## Locating a crystal with a set density among crystals of three elements

Objective: a density of 4.2 g/cm³ ± 0.2 g/cm³ among 10 crystals of three elements. Method: MACE-MPA-0 in MACE, one candidate per run. The known mean atomic mass of each candidate is listed below.

```
candidate              mean atomic mass (u)
NbVN2 (P-6m2)                            43
Na2CO3 (C2/m)                            18
Cd5SeS4 (Immm)                           77
ZnAlAu (half-Heusler)                    96
TiGeO4 (Immm)                            31
TiWO5 (I4mm)                             45
InPb2N (P6_3/mmc)                       136
Ti6Si2B (P-62m)                          39
Ni5Pt3Si4 (P3m1)                         83
Sc4AlCu3 (Im-3m)                         50
```

For crystals of three elements, earlier results link a higher mean atomic mass to a mostly higher density. The next candidate is chosen on that basis.

1. Starting with NbVN2, the calculated density is 7.2 g/cm³.
2. Since the result is above target, Na2CO3 is chosen for its lower mean atomic mass of 18 u. It gives 2.4 g/cm³.
3. A straight line through the last two results puts the target at a mean atomic mass of about 27 u. Of the remaining candidates, TiGeO4 (31 u) is nearest. It gives 4.4 g/cm³.

That matches the target of 4.2 g/cm³, so this crystal is the one sought. The search is complete after three runs.